Using VASP 6.6.1 with PBE, we search for the shear strain between [010] and [001] giving Ti3NbO8 (P2/m) a mean nearest-neighbour distance of 1.9654 Å, within 0.0009 Å. Only the settings 0, +1.5, +3 and +4.5 % are available for runs.

We start at 0 % and obtain 1.9833 Å. Since the opening run used a limiting setting and its value was too high, only one side is left to try. Running +3 % next gives 1.9715 Å. The linear estimate from the last two runs is about +4.6 %. At +4.5 %, the nearest setting available, the result is 1.9650 Å. This lies within the tolerance of the target, so the search ends after three runs.